### Search for a target electronic permittivity among crystals that contain silicon

The aim is to identify, among 14 crystals that contain silicon, a crystal whose electronic permittivity is 2.4 to within 0.2. Candidates are calculated one after another with PBEsol using VASP.

Each candidate's band gap has already been calculated. The values are given in the table below.

| candidate | band gap (eV) |
|---|---|
| Ba2SiGeN4 (I-4) | 2.38 |
| Hf3Si3N8 (R3) | 2.72 |
| Sr2HfSiO6 (Fm-3m) | 4.29 |
| SiO2 (P3_221) | 5.70 |
| SiSe2 (P3_221) | 1.42 |
| Li4SiGeO6 (Cm) | 4.16 |
| SiO2 (P6_222) | 5.52 |
| HfTi2SiO8 (Pmm2) | 1.65 |
| HfSi2SnO8 (Cmmm) | 2.78 |
| HfSi5N8 (R-3m) | 1.77 |
| Mg2SiSnO6 (Cm) | 2.12 |
| Ba3Al3SiGe2H3 (R3) | 0.65 |
| Si3SnO8 (P2) | 3.71 |
| Si2GeN4 (Imma) | 1.84 |

Earlier results for crystals that contain silicon show that those with a larger band gap mostly have a lower electronic permittivity. This guides the choice of the next candidate.

For HfSi5N8, the first crystal calculated, the electronic permittivity is 6.3.

As the result exceeds the target, the next candidate should have a larger band gap. Si3SnO8, with 3.71 eV, yields 3.8.

A linear estimate from the last two results places the target near a band gap of 4.80 eV. The closest remaining candidate is Sr2HfSiO6, at 4.29 eV, which yields 4.3.

The result for Sr2HfSiO6 moved away from the target, contrary to the rule of thumb. The band gap therefore does not determine the outcome alone. To bring the result down, a crystal with a larger band gap is chosen, namely SiO2 (P6_222) at 5.52 eV, and it yields 2.4.

As the result falls within the tolerance, this crystal is the one the search was for.